Out of 9 films that contain phosphorus, which one has an electron affinity of 3.62 eV, within 0.05 eV? We calculate electron affinity one candidate at a time with HSE06@PBE in GPAW 26.7.0. The structures themselves were relaxed beforehand with PBEsol. The table below collects the band gap of the candidates, as found in earlier calculations.

| candidate | crystal structure | film | band gap (eV) |
|---|---|---|---|
| B3AsP2(110) | – | 10 Å, As at the surface | 1.28 |
| Ta3P3S2O13(100) | – | 10 Å, S at the surface | 2.82 |
| Ga5As3P2(010) | Cm | 7.9 Å | 1.69 |
| AlInP2(11-20) | R3m | 4.0 Å | 2.74 |
| AlP(11-20) | wurtzite | 7.7 Å | 2.62 |
| Ga2In2SbAsP2(11-20) | – | 8 Å, Sb at the surface | 1.86 |
| AlGa2In3As3P3(010) | Cm | 6.1 Å | 1.00 |
| Al2InAsP2(11-20) | P3m1 | 4.0 Å | 2.74 |
| AlGaInP3(11-20) | P3m1 | 5.9 Å | 1.20 |

So to pick the next candidate, we lean on what earlier results show for films that contain phosphorus: those with a larger band gap mostly have a smaller electron affinity. The first candidate is Ga2In2SbAsP2(11-20), which gives 3.47 eV. Since the result is below the target, we pick B3AsP2(110) with its smaller band gap of 1.28 eV. That gives 4.32 eV. A linear estimate from the last two runs points to a band gap of around 1.76 eV. So next is Ga5As3P2(010), at 1.69 eV, and the result is 3.78 eV. So here's where we ended up after three runs. Going by the results and the rule we searched with, the crystal we want should have a band gap between 1.69 eV and 1.86 eV. None of the candidates we haven't tried falls in that window, though. The closest we got was Ga2In2SbAsP2(11-20), at 3.47 eV.